For GaAlN2 (P3m1), we search for the strain along [0001] under uniaxial stress that brings the band gap to 4.205 eV, accepting any result within 0.020 eV. All runs use HSE06@PBE in GPAW. Before these calculations, all structures were relaxed with a different method, PBEsol. Runs are available at -1, 0, +1 and +2 % and at no other settings.

A first calculation at 0 % returns 4.101 eV.
This is too low. With a single run we cannot tell which direction to move, so a second run is made at -1 %. It gives 4.198 eV.
With this result inside the tolerance, we stop after two runs.